Among 14 crystals of four elements, we look for one with a mean nearest-neighbour distance of 2.009 Å, within 0.020 Å. The mean nearest-neighbour distance is calculated for one candidate at a time with MACE-MPA-0 in MACE.

The mean atomic mass of every candidate is already known and is listed in the table below.

```
candidate           mean atomic mass (u)
Hf2VCN2 (I4mm)                      74.7
MnZn5Te4Se2 (Cm)                    87.5
W2MoSi4Ge2 (Cm)                     80.1
Al2In4Sb3P3 (P3m1)                  81.0
AlGa2AsP2 (I-4m2)                   50.5
CrMoSiGe (P2_1)                     62.2
Zr2HfSnS8 (I-4)                     61.3
FeCoNiPt (P4mm)                     92.1
CoNi5Ir2Si8 (Pm)                    60.1
Li3AlGa2O6 (Cm)                     23.6
YScGaN3 (I4mm)                      40.9
Sc2RuN2O2 (P-6m2)                   35.9
AlB5As2P4 (Cm)                      29.6
NbFePb2O6 (P4/mmm)                  65.9
```

In earlier results for crystals of four elements, the mean atomic mass and the mean nearest-neighbour distance have mostly risen together, so that a higher mean atomic mass meant a larger mean nearest-neighbour distance. The search follows this trend. The first candidate is MnZn5Te4Se2, whose mean nearest-neighbour distance comes out at 2.565 Å. This is too high, so the next candidate should have a lower mean atomic mass: YScGaN3, with 40.9 u. It gives 2.129 Å. A straight line through the last two results puts the target at a mean atomic mass of about 28.1 u. Of the candidates left, AlB5As2P4 comes nearest (29.6 u), and it gives 2.016 Å. The target of 2.009 Å has now been reached closely enough, and this crystal ends the search after three runs.